Which of the crystals that contain arsenic has the required mean nearest-neighbour distance

Which of 14 crystals that contain arsenic has a mean nearest-neighbour distance of 2.62 Å, within 0.02 Å? To answer this, we calculate the mean nearest-neighbour distance of one candidate after another with r2SCAN in the unnamed code.

We have at our disposal the mean atomic mass of each candidate, listed in the table below.

| candidate | structure | mean atomic mass (u) |
|---|---|---|
| Al2GaAs3 | P3m1 | 58 |
| Ga8As7P | P3m1 | 70 |
| Al2Ga2AsPN2 | P2 | 41 |
| Ni2SbAs | P-6m2 | 79 |
| Nb2AsC | P6_3/mmc | 68 |
| AlGa7As8 | Pm | 70 |
| Ga2SbAs | R3m | 84 |
| Mg2AsN3 | Cmc2_1 | 28 |
| Ga3InSb2As2 | Fmm2 | 90 |
| Sn3As4 | P6_3/m | 94 |
| Al6Sb3As2P | P31m | 59 |
| AlIn4As5 | R3m | 86 |
| Ga2In2SbAs3 | R3m | 89 |
| CaAgAs | P6_3/mmc | 74 |

Among crystals that contain arsenic, a higher mean atomic mass has mostly gone together with a larger mean nearest-neighbour distance in earlier results. We use this tendency to choose among the candidates.

The search starts at Ga2In2SbAs3, whose calculated mean nearest-neighbour distance is 2.55 Å. As the result is too low, we proceed to Sn3As4, whose mean atomic mass of 94 u is higher. The calculation gives 2.63 Å. This crystal is therefore the one sought, and the search ends here.